# Matching a target effective hole mass within crystals that contain aluminium

This section identifies a crystal among 12 crystals that contain aluminium whose effective hole mass equals 0.16 mₑ within 0.04 mₑ. Each candidate is calculated in turn with LDA in VASP. Earlier calculations provide the band gap of each candidate, listed in the following table.

```
candidate  structure  band gap (eV)
AlGa4P5          R3m           1.39
AlIn6P7        I-4m2           0.86
YScAl2N4        P2/m           0.48
Al2SbP         P-4m2           0.53
AlGeTe3        P-31m           0.77
Al3BiO6           R3           2.66
AlP         wurtzite           1.80
ScAl4GaN6       P3m1           2.64
ScAlInN3        P3m1           1.58
Al3Sb2As       I-4m2           0.88
La2YAlO6        C2/m           3.94
Ga3AlN4           Pm           2.60
```

Among crystals that contain aluminium, earlier results indicate that the band gap and the effective hole mass mostly rise together, with a larger band gap pointing to a larger effective hole mass. This guides the search.

The search begins with AlP, which yields 0.45 mₑ. To bring the value down, we move to AlGa4P5, which has a smaller band gap (1.39 eV). Its result is 0.23 mₑ. This is too high, so we turn to a crystal with a smaller band gap: Al3Sb2As, with a band gap of 0.88 eV, gives 0.18 mₑ. Al3Sb2As meets the target with 0.18 mₑ, after three runs.